# Ti3Nb2Al3 (P6_3/mcm): strain normal to the plane controlled by biaxial strain in the (10-10) plane

Question: at which biaxial strain in the (10-10) plane does the strain normal to the plane of Ti3Nb2Al3 (P6_3/mcm) reach 1.591 %, within 0.200 %? Calculations with PBEsol in VASP answer it. Only the settings -1.5, -0.75, +0.75 and +1.5 % are available for runs.

First run: +0.75 %, giving -0.827 %. The result so far is too low. As a crystal that is stretched in a plane usually gets thinner across it, the search moves to -1.5 %, which yields 1.593 %. This matches the target of 1.591 % within the tolerance, so the search ends after two runs. Interpolating between the runs gives about -1.498 % for exactly 1.591 %.